### Biaxial strain in the (0001) plane and the density of Al4Se3S (P3m1)

For Al4Se3S (P3m1), the biaxial strain in the (0001) plane is sought that gives a density of 3.33 g/cm³ to within 0.02 g/cm³. Each setting is evaluated with revPBE+D3(BJ) in GPAW. Calculations are available only at -3, -1.5, 0, +1.5 and +3 %, so the question can be answered only for these settings.

A first calculation is made at 0 % and gives 3.41 g/cm³. Given that stretching a crystal usually lowers its density, and that the present value is too high, the setting +1.5 % follows. Its result is 3.33 g/cm³. This lies within the tolerance, and the search ends.